Searching crystals of space group Cm for a given shear modulus

Among 12 crystals of space group Cm, we look for one with a shear modulus of 20.4 GPa ± 1.0 GPa. Candidates are calculated one by one with MACE-MPA-0+D3(BJ) in MACE 0.3.16.

Each candidate's volume per atom, as found in earlier calculations, is given in the table.

| candidate | volume per atom (Å³) |
|---|---|
| Sc2GaInO6 | 12.79 |
| Bi2I3Br3 | 39.98 |
| Cd6Te5Se | 34.02 |
| Hf2TiVO8 | 13.37 |
| ZnSn5O6 | 18.06 |
| Zr3Hf3SN6O2 | 12.64 |
| Al5InAs5P | 23.12 |
| AlGa4InSb6 | 29.65 |
| Rb2KNaS6 | 27.22 |
| CdHgS2 | 25.72 |
| AlGa2In3Sb6 | 31.65 |
| Al2GaIn2As5 | 24.91 |

In earlier results for crystals of space group Cm, volumes per atom and shear moduli mostly move in opposite directions. A larger volume per atom thus suggests a lower shear modulus.

First candidate: Bi2I3Br3, with 4.5 GPa.

The result is below the target. A smaller volume per atom is needed, so AlGa2In3Sb6 (31.65 Å³) comes next and gives 20.5 GPa.

This matches the target of 20.4 GPa, so this crystal is the one sought. The search ends after two runs.